The question here is which of 15 crystals that contain gallium has a band gap of 1.206 eV, to within 0.100 eV. I calculated the band gap of the candidates one after another with PBE, using VASP. Earlier calculations provide the volume per atom for each of the candidates. These values are collected in the table below.

| candidate | structure | volume per atom (Å³) |
|---|---|---|
| Zn3AlGaO6 | R3m | 11.2 |
| Al5GaN6 | R3 | 10.8 |
| GaHO2 | Pmn2_1 | 8.2 |
| AlGa3As2P2 | I2_12_12_1 | 22.2 |
| AlGa6Sb7 | Cm | 30.1 |
| Ga3In2N5 | R3m | 13.5 |
| GaCo4AuS8 | F-43m | 16.3 |
| Ga2In2SbAs3 | Amm2 | 28.3 |
| Ga2In2SbAs2P | C2 | 27.2 |
| GaIn2Sb3 | Imm2 | 34.2 |
| Al2GaSb2As | Imm2 | 27.9 |
| GaSbAsP | R3m | 29.4 |
| Ga2Pd3Pt3 | Fmmm | 15.2 |
| ScGaPN | I-4m2 | 14.9 |
| AlGa2P3 | R3 | 20.9 |

I chose candidates using a trend seen in earlier results for crystals that contain gallium: those with a larger volume per atom mostly have a smaller band gap.

My first calculation was for Ga2Pd3Pt3, giving 0.000 eV. This is too low, so I turned to a crystal with a smaller volume per atom: GaHO2, whose volume per atom is 8.2 Å³. It gave 2.978 eV. A linear estimate from the last two results places the target near a volume per atom of 12.4 Å³. The nearest remaining candidate is Ga3In2N5, with 13.5 Å³, which gave 0.218 eV. A straight line through the last two results puts the target at a volume per atom of about 11.6 Å³. Of the remaining candidates, Zn3AlGaO6 comes closest, at 11.2 Å³, and it gave 1.198 eV. This agrees with 1.206 eV within the tolerance, so no further candidates needed to be examined.